# Locating the biaxial strain in the (001) plane that yields a desired mean nearest-neighbour distance for Mg2Zn2TeSe3 (Fmm2)

This section locates the biaxial strain in the (001) plane at which the calculated mean nearest-neighbour distance of Mg2Zn2TeSe3 (Fmm2) equals 2.5540 Å, within 0.0010 Å. All runs use PBE in VASP. The accessible settings are restricted to -1.5, -0.75, 0, +0.75 and +1.5 %.

A first calculation at 0 % returns 2.5488 Å.

The value obtained so far is too low. It is known that stretching a crystal usually moves its atoms apart, so the search moves to +0.75 % and obtains 2.5540 Å. The search is complete after two runs, since this value matches the target within the tolerance.